Using UPET with PET-OMat-S+D3(BJ), runs at several values of the biaxial strain in the (001) plane are made until the density of Ba2ScNbO6 (Fm-3m) is within 0.01 g/cm³ of 5.95 g/cm³. Runs are available only at the following settings: -1.6, -0.8, 0, +0.8 and +1.6 %.

The first run, at -1.6 %, gives 6.08 g/cm³.

So far the result is too high. It is known that stretching a crystal usually lowers its density, which points the search toward -0.8 %. That run gives 6.01 g/cm³.

A linear estimate based on the last two runs suggests -0.11 %. Since 0 % is the nearest setting available, that is where the next run goes. It gives 5.95 g/cm³.

That is within the tolerance of the target, so the search ends after three runs in total.